### Selecting from crystals of space group Cmc2_1 by target effective electron mass

Calculations with PBEsol in VASP 6.6.1 are run on one candidate at a time to find which of 11 crystals of space group Cmc2_1 has an effective electron mass of 1.58 mₑ, within 0.06 mₑ. For each candidate, the band gap from earlier calculations is as follows.

```
candidate    band gap (eV)
Sc2ZrO5                4.4
Ti2N2O                 2.1
BaMo2Se2O11            2.4
MgPb2Se2S              0.9
Ge2As2O                0.5
In4CO4                 1.1
Al4CO4                 3.8
Zn3Te2S                1.5
ZnCd2Te3               0.8
Sc2HfO5                4.6
Ga4CO4                 2.7
```

Earlier results for crystals of space group Cmc2_1 show that those with a larger band gap mostly have a larger effective electron mass, which guides the choice.

Candidate one is In4CO4: 0.16 mₑ. The last result is too low, so a crystal with a larger band gap comes next: Al4CO4, at 3.8 eV. It gives 0.38 mₑ. Below target. Next is Sc2HfO5, whose band gap is larger, at 4.6 eV. It returns 1.72 mₑ. A straight line through the last two results puts the target at a band gap of about 4.5 eV. Of those left, Sc2ZrO5 comes nearest (4.4 eV) and gives 1.60 mₑ. This crystal is the one sought, and the search ends.